### Setting biaxial strain in the (0001) plane for a target strain normal to the plane in SnSb2Te4 (R-3m)

The question is at which biaxial strain in the (0001) plane the strain normal to the plane of SnSb2Te4 (R-3m) reaches -1.2 %, within 0.3 %. Calculations with r2SCAN+rVV10 in the unnamed code answer it. Only the settings -2.4, -1.2, +1.2 and +2.4 % are available for runs.

Starting at -1.2 % gives a value of 1.3 %. The result up to now is too high. The relevant fact is that a crystal that is stretched in a plane usually gets thinner across it. This points toward +2.4 %. At +2.4 % the value is -2.8 %.

By a linear estimate, the target lies near +1.0 %. The next run uses +1.2 %, which is nearest. It gives -1.4 %. This is close enough to the target. No further runs are needed.

All runs described above appear in the following table. They are given in the order of execution.

| strain (%) | normal strain (%) |
|---|---|
| -1.2 | 1.3 |
| 2.4 | -2.8 |
| 1.2 | -1.4 |